The question is which of 11 crystals that contain chlorine has a minimum direct gap of 7.6 eV, within 0.2 eV. We calculate the minimum direct gap one candidate at a time, with HSE06 in PySCF. For the structures themselves we relied on a previous relaxation with PBE. Each candidate's mean atomic mass is known in advance. Here they are.

| candidate | structure | mean atomic mass (u) |
|---|---|---|
| CsTlBrCl | P4mm | 113.2 |
| LiCl | rock salt | 21.2 |
| Tl2PdCl4 | P4/mmm | 93.9 |
| LiCl | wurtzite | 21.2 |
| TlCl | rock salt | 119.9 |
| Ag3BrCl2 | P-6m2 | 79.1 |
| KCdCl3 | cubic perovskite | 51.6 |
| CsPbI2Cl | Pmmm | 125.9 |
| CsK3Cl4 | Pm-3m | 49.0 |
| LaCl3 | P6_3/m | 61.3 |
| KClO4 | F-43m | 23.1 |

Earlier results for crystals that contain chlorine show that those with a higher mean atomic mass mostly have a smaller minimum direct gap, and this guides the choice.

For KCdCl3, the first candidate, the minimum direct gap is 3.5 eV. That is too low, so we turn to a crystal with a lower mean atomic mass: LiCl (rock salt), whose mean atomic mass is 21.2 u. It gives 7.5 eV. That matches the target of 7.6 eV, so this crystal is the one sought.